# Matching a desired effective hole mass among crystals that contain indium

Which of 14 crystals that contain indium has an effective hole mass of 0.21 mₑ, within 0.01 mₑ? To find out, the effective hole mass is calculated with PBE+D3(BJ) in SIESTA, one candidate at a time.

The table below gathers the minimum direct gap of each candidate, taken from earlier calculations.

| candidate | minimum direct gap (eV) |
|---|---|
| GaInN2 (Cm) | 0.4 |
| InBSbP (R3m) | 0.8 |
| Ga4In4As3P5 (Cm) | 0.5 |
| Ga2In4Se5S (Cm) | 0.5 |
| GaIn3Se4 (P3m1) | 0.4 |
| GaInSeS (P-6m2) | 0.5 |
| Ga5InAs5P (Cm) | 0.3 |
| GaInSeS (R3m) | 0.6 |
| Al2Ga2InSb5 (Imm2) | 0.4 |
| AlInP2 (P-4m2) | 1.8 |
| Ga3In3Se4S2 (Cm) | 0.6 |
| GaInS2 (P-6m2) | 1.1 |
| In4Se3S (Cm) | 0.3 |
| AlGa4In3Se8 (P3m1) | 0.7 |

Past results for crystals that contain indium suggest that a larger minimum direct gap mostly comes with a larger effective hole mass. The search leans on that tendency when picking candidates.

1. The first candidate is GaInS2, and its effective hole mass comes out at 0.36 mₑ.
2. That is too high, so the next candidate should have a smaller minimum direct gap: Ga4In4As3P5, with 0.5 eV. It gives 0.11 mₑ.
3. Joining the last two results with a straight line points to a minimum direct gap of about 0.7 eV. Among those still untried, AlGa4In3Se8 (0.7 eV) is nearest, and its result is 0.21 mₑ.

That falls inside the tolerance, so this is the crystal the search set out to find.